A search among crystals that contain magnesium for a chosen band gap

To find a crystal among 9 crystals that contain magnesium with a band gap of 3.2 eV, within 0.1 eV, the candidates were calculated one by one with PBE, using Quantum ESPRESSO. Prior to these calculations, PBEsol had been used to relax the crystal structures.

Each candidate's mean atomic mass was available in advance and is shown in the table below.

| candidate | structure | mean atomic mass (u) |
|---|---|---|
| Mg2TiGeO6 | R3 | 26.51 |
| MgSiO3 | C2/m | 20.08 |
| CaMgSO | R3m | 28.11 |
| Mg4ZnCdO6 | P-3m1 | 30.92 |
| MgPbO3 | R3c | 55.90 |
| MgTi4NiO8 | F-43m | 28.75 |
| Mg3Pd | Cu3Au type | 44.83 |
| MgAlIn3CdO8 | R3m | 45.44 |
| MgGeO3 | Cm | 28.99 |

Earlier results for crystals that contain magnesium showed that those with a higher mean atomic mass mostly had a smaller band gap, and this guided the choice of candidates. The first candidate was MgPbO3, whose band gap came out as 1.0 eV. The result was too low. A candidate with a lower mean atomic mass was therefore chosen, Mg3Pd at 44.83 u, and it gave 0.0 eV. Contrary to the rule of thumb, Mg3Pd moved the result away from the target. The mean atomic mass evidently did not decide the outcome on its own, and the search went on. To bring the value up, the search moved to a lower mean atomic mass: Mg2TiGeO6, with 26.51 u, gave 3.2 eV. This crystal therefore matched the target of 3.2 eV, and the search was complete after three runs.